### Which pressure gives Si7Ge (Amm2) the lattice parameter a we want?

For Si7Ge (Amm2), which pressure gives a lattice parameter a of 3.7936 Å, within 0.0040 Å? I find out by running PBEsol calculations in GPAW. Keep in mind that the calculations cover just 0, 1.5, 3, 4.5 and 6 GPa. Values in between were not computed.

I begin with 0 GPa, which yields 3.8689 Å. With the value too high, I look at what we know: pressure usually shortens the lattice parameters. This points me to 3 GPa, and that run gives 3.8295 Å. The linear estimate from the last two runs is about 5.7 GPa. I use 6 GPa, the nearest available setting, which gives 3.7951 Å. That is within the tolerance, which ends the search.